Among 11 crystals of space group I-42d, the aim was a density of 5.65 g/cm³ to within 0.09 g/cm³. Each candidate was calculated in turn with WC in SIESTA.

The known mean atomic mass of all candidates is given below.

```
candidate,mean atomic mass (u)
TlCuSe2,106.5
AlCuSe2,62.1
InCuSe2,84.1
CdSnSb2,118.7
GaAgTe2,108.2
GaCuSe2,72.8
InCuTe2,108.4
B2CS,16.4
CdCN2,38.1
MgGeN2,31.2
InAgS2,71.7
```

Among crystals of space group I-42d, earlier results had shown that the density was mostly higher where the mean atomic mass was higher. We used this to pick candidates. For the first candidate, B2CS, the density came out as 3.06 g/cm³. The result was below the target, so TlCuSe2 came next, at a higher mean atomic mass of 106.5 u. It gave 6.79 g/cm³. A straight line through the last two results put the target at a mean atomic mass of about 79.0 u. Of those left, InCuSe2 came nearest, at 84.1 u, and gave 5.61 g/cm³. With this result the crystal was identified, and the search was complete.